Goal: find the pressure at which the lattice parameter a of BaSrZr2S6 (P-6m2) reaches 6.537 Å, within 0.020 Å. Calculated with PBE in VASP. We can compute at 0, 2, 4 and 8 GPa and at no other settings.

Started at 0 GPa. Result: 6.847 Å. Value too high at this point. Pressure usually shortens the lattice parameters, so we try 2 GPa next. The run gives 6.744 Å. Still short of target. Pushed on to 4 GPa. Result is 6.660 Å. From a straight line through the last two results: about 6.9 GPa. Nearest setting, 8 GPa, gives 6.529 Å. This meets the target of 6.537 Å. Done after four runs.

Full list of runs, in sequence:

```
pressure (GPa)  a (Å)
0               6.847
2               6.744
4               6.660
8               6.529
```